## Screening crystals of space group P6_3mc that contain oxygen by minimum direct gap

Here we search 8 crystals of space group P6_3mc that contain oxygen for a minimum direct gap of 3.058 eV, to within 0.100 eV. Each candidate is calculated in turn with LDA, using VASP. The geometries come from an earlier relaxation with r2SCAN.

For every candidate, the mean atomic mass is known in advance, as the table shows.

```
candidate  mean atomic mass (u)
HfSiO4                       45
Ca2SiO4                      25
CaAlAsO                      39
SiGeO4                       27
CaInAsO                      61
TiSiO4                       23
SnSiO4                       35
CaGaAsO                      50
```

In earlier results for crystals of space group P6_3mc that contain oxygen, a smaller minimum direct gap mostly came with a higher mean atomic mass, so the mean atomic mass serves as a guide.

For the first candidate, TiSiO4, the calculated minimum direct gap is 4.034 eV. Too high, so the next pick has a higher mean atomic mass. That is SnSiO4, at 35 u, and it comes out at 2.962 eV. The candidate SnSiO4 meets the target with 2.962 eV, after two runs.